### Screening crystals of four elements by effective electron mass

Calculations with PBEsol in VASP are run on one candidate at a time to find which of 12 crystals of four elements has an effective electron mass of 0.49 mₑ, within 0.02 mₑ.

Earlier calculations supply the band gap of the candidates, and the table below gathers these values.

| candidate | structure | band gap (eV) |
|---|---|---|
| Ba2TaBiO6 | R-3 | 2.4 |
| Al4SnPbO8 | Pm | 3.6 |
| LaSc2InO6 | R3 | 3.2 |
| YGa2BN4 | Cm | 1.1 |
| HfGe2SnO6 | I4/m | 1.5 |
| Mg2Zn2TeSe3 | Pm | 1.4 |
| Cd6Te3Se2S | Pm | 0.4 |
| Cs2LiInCl6 | Fm-3m | 2.9 |
| Na6AgAuO2 | Fm-3m | 0.7 |
| Ta2Sn2Pb4O13 | Imm2 | 1.4 |
| KGaSiO4 | P6_3 | 4.0 |
| CdPb4Te4S | R3m | 0.4 |

Earlier results for crystals of four elements show that those with a larger band gap mostly have a larger effective electron mass, and this guided the choice of candidates. The first candidate is Ta2Sn2Pb4O13, which gives 0.33 mₑ. That result is too low, so the next candidate is a crystal with a larger band gap: Ba2TaBiO6, whose band gap is 2.4 eV. It gives 0.48 mₑ. With this the search ended, since this crystal meets the target of 0.49 mₑ, after two runs in total.